The task is to find the biaxial strain in the (0001) plane at which MoTeSe (P-6m2) has a band gap of 0.42 eV, to within 0.01 eV, using calculations with LDA in SIESTA. The crystal structures used here had been relaxed beforehand with PBE+D3(BJ). For this task, the runs have been set up at 0, +0.5, +1 and +1.5 % and at no other settings.

As a starting point we take +0.5 %, and the result is 0.50 eV. That is above the target, but one point is not enough to know in which direction to move. A second run at +1.5 % gives 0.34 eV. If we draw a straight line through the two most recent results, it meets the target near +1.00 %. We therefore run at +1 %, the closest setting we can use, and get 0.42 eV. This lies within the tolerance of the target, so the search ends here.

For reference, all of these runs are collected in the following table in the order they were made.

<table>
<tr><th>strain (%)</th><th>band gap (eV)</th></tr>
<tr><td>0.5</td><td>0.50</td></tr>
<tr><td>1.5</td><td>0.34</td></tr>
<tr><td>1</td><td>0.42</td></tr>
</table>